Question: which of these 10 point defects in crystals that contain aluminium reaches a substitution energy of 0.41 eV, within 0.09 eV? We answer it with PBEsol in the unnamed plane-wave code, one candidate per run.

We already know the change in volume per atom of every candidate from earlier calculations:

| candidate | crystal structure | defect | change in volume (%) |
|---|---|---|---|
| Al3In3SbAs3P2 | P31m | Ga-doped, cell of 36 atoms | -0.036 |
| AlCu | C2/m | Ga-doped, cell of 30 atoms | 0.041 |
| TiAl2O5 | Cmcm | Cd-doped, cell of 48 atoms | 3.168 |
| MgAlInO4 | R3m | Si-doped, cell of 28 atoms | 1.125 |
| Ti3AlC | Pm-3m | Zr-doped, cell of 40 atoms | 1.199 |
| Al3NiCuPt | R3m | Fe-doped, cell of 24 atoms | 0.480 |
| Y3AlN4 | R-3m | O-doped, cell of 32 atoms | -0.584 |
| Al | hcp | In-doped, cell of 48 atoms | 1.306 |
| Ga3AlAs4 | Pm-3m | Cd-doped, cell of 32 atoms | 1.211 |
| AlCuPt2 | P4/mmm | Ni-doped, cell of 32 atoms | -0.208 |

Earlier results for point defects in crystals that contain aluminium show a pattern. Those with a larger change in volume per atom mostly have a higher substitution energy. This guides our choice.

We start with O-doped Y3AlN4. Its substitution energy comes out as -3.21 eV. The result is too low, so we go to a larger change in volume per atom. The next candidate is Zr-doped Ti3AlC (change in volume per atom 1.199 %). We get 0.43 eV. This matches the target of 0.41 eV. The search ends here.